Locating a required Young's modulus among crystals that contain sodium

Among 9 crystals that contain sodium, a crystal with a Young's modulus of 134.8 GPa, within 9.0 GPa, is sought. Candidates are calculated one after another with PBEsol, using VASP 6.6.1.

The volume per atom of each candidate is known from earlier calculations and is listed below.

```
candidate                  volume per atom (Å³)
Na3AsSe4 (P-42_1c)                        24.19
NaSbO3 (P4/mbm)                           11.69
Ba2NaClO6 (Fm-3m)                         12.97
Na4Ag4Te2SeS (I4mm)                       22.51
Cs2NaYCl6 (Fm-3m)                         30.26
NaLi5As2 (P3m1)                           17.25
Na2Cd3Te4 (P-43m)                         33.53
NaTaO3 (cubic perovskite)                 12.32
K2Na2PCl (Pmn2_1)                         28.16
```

In earlier results for crystals that contain sodium, the volumes per atom and Young's moduli mostly move in opposite directions: a larger volume per atom goes with a lower Young's modulus. The search draws on this. The first candidate is Na3AsSe4, with a calculated Young's modulus of 22.9 GPa. As the value is too low, a candidate with a smaller volume per atom is selected, namely NaLi5As2, with 17.25 Å³. Its result is 58.9 GPa. This is below the target, so a crystal with a smaller volume per atom is taken next. The choice is NaSbO3, whose volume per atom is 11.69 Å³, and it gives 250.9 GPa. A straight line through the last two results puts the target at a volume per atom of about 15.05 Å³. Of the remaining candidates, Ba2NaClO6 comes closest (12.97 Å³), and it gives 136.6 GPa. The result matches the target of 134.8 GPa within the tolerance, so this crystal is the one sought, found after four runs.